Finding the pressure that gives V2Ni (antifluorite) a target density

For V2Ni (antifluorite), find the pressure that gives a density of 6.204 g/cm³, to within 0.020 g/cm³. You compute each setting with PBE in CP2K 2026.2. Only the settings 0, 3, 6 and 12 GPa are available for runs.

Run one uses 0 GPa and returns 6.095 g/cm³. The current value is too low. From physics we know that pressure raises the density, so 6 GPa is the sensible next choice. It yields 6.316 g/cm³.

A straight line through the two latest points meets the target at roughly 3.0 GPa. At 3 GPa, the nearest setting, the result is 6.209 g/cm³. That meets the target within the tolerance. The search ends here, after three runs.